Using PBEsol as run in VASP, calculations are performed for HfTiN (Cmmm) at several values of the strain along [001] under uniaxial stress until its volume per atom lies within 0.01 Å³ of 13.79 Å³. It should be kept in mind that the runs are restricted to the settings 0, +1.2, +2.4 and +3.6 %.

The search begins at +1.2 %, where the result is 13.61 Å³.

So far the value is too low. Since stretching a crystal usually gives it more volume, the next setting should lie on the side that corrects this, and +3.6 % was chosen. It gave 13.79 Å³.

This is within the tolerance, and the search ends here after two runs.